Search over share of Se replaced by S for the maximum zone-centre vibration frequency of Bi2TeSe2 (R-3m)

The question is which share of Se replaced by S brings the maximum zone-centre vibration frequency of Bi2TeSe2 (R-3m) to 217.1 cm⁻¹, within 3.0 cm⁻¹. It is answered with rVV10 in the unnamed code. Values are available at 0, 25, 50, 75 and 100 %. Other settings have no entries.

At 100 %, the first run gives 225.4 cm⁻¹.

The first result, from an end setting, was too high. Settings on one side are all that is left. We try 50 % next. The result is 206.4 cm⁻¹.

A linear estimate from the last two runs gives about 78 %. We run at the nearest setting, 75 %, and get 216.8 cm⁻¹.

The target is met within the tolerance. The search ends after three runs.